### The biaxial strain in the (001) plane that brings SnPb3O4 (I4mm) to a chosen volume per atom

At what biaxial strain in the (001) plane does the volume per atom of SnPb3O4 (I4mm) reach 19.62 Å³, within 0.03 Å³? Calculations with rev-vdW-DF2 in Quantum ESPRESSO answer the question. The calculations could be run only at -2.4, -1.2, 0, +1.2 and +2.4 %.

The first run, at 0 %, gives 19.88 Å³. The result is too high. Basic physics says that stretching a crystal usually gives it more volume. This makes -2.4 % the sensible next setting. It returns 19.61 Å³. That is within the tolerance, so the search ends here. An exact 19.62 Å³ would lie at about -2.31 %, if we interpolate between the runs.